The question addressed by these PBE+D3(BJ) calculations in GPAW 26.7.0 is at which pressure the volume per atom of HfBrN (Pmmn) equals 18.73 Å³, within a tolerance of 0.10 Å³. Runs can be performed at 0, 2, 4, 6 and 8 GPa, and at no settings in between.

The first run, at 0 GPa, gives 21.08 Å³. At this point the result is too high. It is known that pressure lowers the volume per atom. This points the search toward 2 GPa, where the value is 20.01 Å³. From the last two runs, a linear estimate puts the target at about 4.4 GPa. The closest setting available is 4 GPa, and there the result is 19.32 Å³. According to a straight line through the previous two runs, the target lies at about 5.7 GPa. At 6 GPa, the setting closest to this, the calculation gives 18.79 Å³. That value is close enough to the target of 18.73 Å³, and no further runs are needed.